Which of the crystals that contain zirconium has the formation energy we want

I used PET-MAD-S 1.6 in UPET to find which of 11 crystals that contain zirconium reaches a formation energy of -0.592 eV/atom. The tolerance was 0.060 eV/atom, and each run covered one candidate.

Earlier calculations give the volume per atom of each candidate. Here they are:

```
candidate  structure  volume per atom (Å³)
ZrPbH3          Cmcm                13.319
ZrHf3C4         R-3m                12.666
ZrTiC2        P4/mmm                11.802
ZrTa3Si4        Pmm2                16.462
Zr5Bi4      P6_3/mcm                23.921
Zr2Ge2PCl       P4mm                18.357
Zr5Sn4      P6_3/mcm                22.312
Zr5HfN4           Pm                14.669
Zr4CN3         Pm-3m                12.371
Zr3Hf3CN5         Cm                11.940
Zr5TiN6         C2/m                11.776
```

Earlier results for crystals that contain zirconium show that those with a larger volume per atom mostly have a higher formation energy. I used that to choose among the candidates.

1. The search began with Zr3Hf3CN5. That gives -1.792 eV/atom.
2. The result is below the target. I moved to a crystal with a larger volume per atom, Zr5Sn4 with 22.312 Å³. It comes out at -0.660 eV/atom.
3. Joining the last two results with a straight line, the target falls at a volume per atom of about 22.935 Å³. Of the remaining crystals, Zr5Bi4 is closest, at 23.921 Å³. It gives -0.415 eV/atom.

I stopped the search after three runs without a match. We were aiming for -0.592 eV/atom. The results and the search rule put the wanted volume per atom between 22.312 Å³ and 23.921 Å³. No candidate left untried has a volume per atom in that window. The closest was Zr5Sn4, with -0.660 eV/atom.